# Controlling the lattice parameter a of InAgSe2 (I-42d) with the share of In replaced by Al: a worked exercise

Exercise: find the share of In replaced by Al for which the lattice parameter a of InAgSe2 (I-42d) equals 8.47 Å to within 0.01 Å. We use PBEsol, as implemented in VASP 6.6.1. Runs are possible only at the settings 0, 25, 50, 75 and 100 %.

At 75 %, the calculation gives 8.41 Å. We are below the target. To find the direction, we make a second run at 100 %. It yields 8.36 Å.

A linear estimate from the last two runs gives about 45 %. The nearest setting we can use is 50 %. There the value is 8.47 Å. This lies within the tolerance, so we are done.